### Finding the pressure that gives LaZn2 (Imma) a target mean nearest-neighbour distance

At which pressure does the mean nearest-neighbour distance of LaZn2 (Imma) come to 2.719 Å, within 0.006 Å? We answer this with SevenNet-l3i5 calculations in SevenNet 0.13.0. Runs are available at 0, 2, 4 and 6 GPa and at no other setting.

Our first run uses 0 GPa and returns 2.842 Å. It is known that pressure usually brings the atoms closer together. As the present result is too high, the search continues with 2 GPa and finds 2.769 Å.

Drawing a straight line through the last two results places the target near 3.4 GPa. We take 4 GPa, the nearest setting we can use, and obtain 2.741 Å. A straight line through the two latest points meets the target near 5.6 GPa. At 6 GPa, the closest available setting, we obtain 2.716 Å. This is within the tolerance, so the search ends.